**The lattice parameter b of TiNbAl6 (Cmmm) as a function of share of Al replaced by Sn**

The question is this. At which share of Al replaced by Sn does the lattice parameter b of TiNbAl6 (Cmmm) reach 8.650 Å, within 0.002 Å? We answer it with calculations using PBE in the unnamed plane-wave code. Only a fixed set of settings can be run: 0, 2.78, 4.17 and 16.67 %.

The search begins at 0 %, and this run gives 8.644 Å.

The opening run, at one extreme of the settings, fell short of the target. Because of this, only settings on one side are left. We try 2.78 % next and obtain 8.655 Å. No available setting meets the target. Between the neighbours 0 % and 2.78 % the result crosses 8.650 Å, but both miss it by more than the tolerance. The nearer one is 2.78 %, which gives 8.655 Å. Drawing a straight line between them, we would expect the target at about 1.5 %.